Using PBEsol in the unnamed plane-wave code, we look for the biaxial strain in the (111) plane at which the maximum zone-centre phonon frequency without LO shift of LaTe (rock salt) equals 167 cm⁻¹ to within 1 cm⁻¹. Keep in mind that calculations are available only at -4.5, -3, -1.5 and 0 %, so the answer has to be one of these settings.

The first run, at 0 %, gives 156 cm⁻¹. A value that is too low at an extreme setting leaves only one direction open. Accordingly, -1.5 % was examined next, and it gave 160 cm⁻¹. The linear estimate through the last two runs is about -4.1 %. At -4.5 %, the nearest setting available, the result is 167 cm⁻¹. The result lies within the tolerance, and we are done.